### Searching among crystals of three elements for a crystal with a chosen maximum zone-centre phonon frequency without LO shift

Calculations at the revPBE+D3(BJ) level in SIESTA 5.4.2 are used here to find, one by one, which of 13 crystals of three elements has a maximum zone-centre phonon frequency without LO shift of 224.7 cm⁻¹, within 20.0 cm⁻¹.

Earlier calculations already provide mean nearest-neighbour distance for all candidates, summarised in this table.

| candidate | mean nearest-neighbour distance (Å) |
|---|---|
| Ga3SbAs2 (Imm2) | 2.499 |
| In3SbP2 (P3m1) | 2.597 |
| MgZnO2 (P-6m2) | 2.020 |
| Mg4As2Te (P-6m2) | 2.583 |
| GaInSb2 (R3m) | 2.710 |
| Mg4As2S (P-6m2) | 2.510 |
| ZnCu2O4 (I4_1/amd) | 1.896 |
| MgGeN2 (R3m) | 1.893 |
| GaInP2 (R3m) | 2.411 |
| ZnAu2O4 (I4_1/amd) | 2.010 |
| NaInSe2 (R-3m) | 2.829 |
| Mg3Se2S (I-4m2) | 2.512 |
| ZnSiN2 (R3m) | 1.778 |

Guiding the choice is a rule from earlier results for crystals of three elements: as mean nearest-neighbour distance rises, maximum zone-centre phonon frequency without LO shift mostly falls. The search begins with Ga3SbAs2, which gives 271.5 cm⁻¹. Since the result is too high, Mg4As2Te is chosen next for its larger mean nearest-neighbour distance of 2.583 Å, and it gives 423.9 cm⁻¹. The result for Mg4As2Te moved away from the target, against the rule of thumb, so mean nearest-neighbour distance is not all that counts. The search goes on. Since the result is above the target, NaInSe2 is chosen next for its larger mean nearest-neighbour distance of 2.829 Å. Its result is 217.1 cm⁻¹. Here the result is within the tolerance around the target 224.7 cm⁻¹, so this is the crystal sought.